The aim is to identify, among 13 crystals of three elements, one with a minimum direct gap of 1.009 eV within 0.070 eV. The candidates are calculated one after the other with PBE in GPAW 26.7.0. The structures used here had previously been relaxed with PBEsol. Values of the mean atomic mass, known beforehand for every candidate, are collected in the following table.

```
candidate  structure  mean atomic mass (u)
MgBeSe2         P3m1                  47.8
Rb4TiSe4       P-43m                  78.4
Cd4SeS3           Pm                  78.1
ZnBeS2         P-6m2                  34.6
Ag5Br2Cl3       Immm                  80.6
Na4H3F         Pm-3m                  14.2
AuSbO2          P3m1                  87.7
Cd3Se2S        I-4m2                  87.9
MgZnTe2          R3m                  86.2
SiSn3O8         Cmmm                  42.7
MgCdSe2         P3m1                  73.7
Lu2AsN          P3m1                 109.7
SiGe5N8          I-4                  35.9
```

Among crystals of three elements, earlier results indicate that the minimum direct gap is mostly smaller where the mean atomic mass is higher. The candidates are selected with this in mind.

The calculation is first performed for AuSbO2, yielding a minimum direct gap of 1.446 eV. The value is too high. The next candidate is therefore Lu2AsN, whose mean atomic mass is higher, at 109.7 u, and for which 0.984 eV is obtained. Since this value lies within the tolerance, the crystal is identified as the one that was sought, two runs having been made in all.